Among 10 crystals with the cubic perovskite structure, one with a minimum direct gap of 1.92 eV, within 0.20 eV, was sought. Candidates were calculated one after another with vdW-DF-cx, using SIESTA 5.4.2.

Below, each candidate is listed with its mean nearest-neighbour distance, taken from earlier calculations.

\begin{tabular}{lr}
\hline
candidate & mean nearest-neighbour distance (Å) \\
\hline
CsSnI3 & 3.3670 \\
SrZrO3 & 2.2402 \\
CsNbO3 & 2.2268 \\
KMgH3 & 2.1860 \\
KMgF3 & 2.1899 \\
CsSnBr3 & 3.1622 \\
CsSnCl3 & 3.0223 \\
SrHfO3 & 2.2296 \\
CsPbBr3 & 3.2051 \\
LaGaO3 & 2.1070 \\
\hline
\end{tabular}

The choice of candidates followed earlier results for crystals with the cubic perovskite structure, in which a larger mean nearest-neighbour distance mostly came with a smaller minimum direct gap. The calculation for SrHfO3, the starting candidate, gave 3.98 eV. The value lay above the target, so CsSnBr3, with a larger mean nearest-neighbour distance (3.1622 Å), followed. It gave 0.52 eV. A candidate with a smaller mean nearest-neighbour distance was needed because the result was too low. CsSnCl3, with 3.0223 Å, gave 0.87 eV. Too low. The search moved to a smaller mean nearest-neighbour distance and chose SrZrO3, at 2.2402 Å, which gave 3.56 eV. After four runs, the search ended without a match. The results so far and the rule that guided the search placed the mean nearest-neighbour distance of the wanted crystal between 2.2402 Å and 3.0223 Å, but none of the untried candidates fell in that range. The closest result was that of CsSnCl3, at 0.87 eV.